For NaF (rock salt), we look for the pressure that gives a lattice thermal conductivity at 300 K of 23.0 W/(m K), accepting a deviation of 0.5 W/(m K). The runs are done with VASP at the PBEsol level. Keep in mind that calculations are possible at 0, 1.5, 3 and 4.5 GPa and at no other settings.

We begin with 0 GPa, which yields 15.5 W/(m K).
The first run used a setting at one end of the available range, and its result came out too low. Only settings on one side are left to try, so the next run uses 3 GPa. It gives 22.8 W/(m K).
With this, the target of 23.0 W/(m K) is met within the tolerance, and the search stops.